## Screening crystals of three elements for a target shear modulus

We look for a crystal with a shear modulus of 28.40 GPa, within 2.00 GPa, among 9 crystals of three elements. Each candidate is calculated separately with PBEsol, using the unnamed plane-wave code. The volume per atom of each candidate is already known from earlier calculations and is listed in the table below.

| candidate | volume per atom (Å³) |
|---|---|
| TiAlIr (I4mm) | 14.68 |
| Sc4InN5 (R-3m) | 11.43 |
| LuGaO3 (C2/m) | 12.88 |
| Ga2CoNi (P4mm) | 11.67 |
| Al4GaSb5 (I-4) | 29.05 |
| CdSnSe2 (R3m) | 28.45 |
| TaNbC2 (P-4m2) | 13.79 |
| Al4Ni3Ag (Cmmm) | 12.72 |
| GeSnO2 (P4mm) | 15.35 |

In earlier results for crystals of three elements, candidates with a larger volume per atom have mostly had a lower shear modulus. This is used here to narrow the choice.

The first calculation, for TiAlIr, yields a shear modulus of 80.34 GPa.

To bring the value down toward the target, we move to a larger volume per atom with CdSnSe2, whose volume per atom is 28.45 Å³. Its result is 13.40 GPa.

To raise the value toward the target, we move to a smaller volume per atom with GeSnO2, whose volume per atom is 15.35 Å³. Its result is 28.28 GPa.

That value is close enough to the target of 28.40 GPa, so this crystal is the one sought.